Goal for Li2TeO3 (C2/c): find the biaxial strain in the (001) plane that gives a minimum direct gap of 4.842 eV, to within 0.010 eV. Runs are done in GPAW at the HSE06@PBE level. Before these calculations, all structures had been relaxed using PBE+D3(BJ). Calculations are limited to -3.6, -2.4, -1.2 and 0 %.

The first setting tried is 0 %, which gives 4.871 eV. Too high on the first run, which already used an extreme setting. The remaining choices all lie on one side. Trying −2.4 %: 4.712 eV. With the target bracketed by −2.4 % and 0 %, −1.2 % is tried and gives 4.802 eV. Neither −1.2 % nor 0 % comes within the tolerance, though 4.842 eV lies between their results and no setting lies between them. Nearest: 0 %, with 4.871 eV. Drawing a straight line between the results gives about −0.5 %.